The goal is the pressure that brings the Fermi velocity of GaSb (P4/mmm) to 11.6 ×10⁵ m/s, within 0.1 ×10⁵ m/s. We calculate with PBEsol in FLEUR. A run is possible at 0, 1.5, 3 and 6 GPa, and at no setting in between or beyond.

We start at 0 GPa and obtain 10.8 ×10⁵ m/s. The search opens at the extreme setting, and the result falls short of the target. Settings on one side are all that is left, and the next run, at 3 GPa, yields 11.6 ×10⁵ m/s. The result is close enough to the target, and no further run is needed.